Our question is simple to state: what uniaxial strain along z brings the energy above the undeformed crystal of PbO2 (rutile) to 7.3 meV/atom, to within 0.5 meV/atom? Calculations with PBEsol in the unnamed code will tell us. Runs are available at -3, -2.4, -1.8, -1.2 and -0.6 % and at no other settings.

The first run, at -0.6 %, gives 0.5 meV/atom. A value that is too low can be corrected with some basic physics: the energy rises as the crystal is deformed further. So we move to -1.2 %. This gives 1.7 meV/atom. We moved in the right direction, just not far enough. At -2.4 % we get 7.1 meV/atom. This result is close enough to the target, so the search stops after three runs.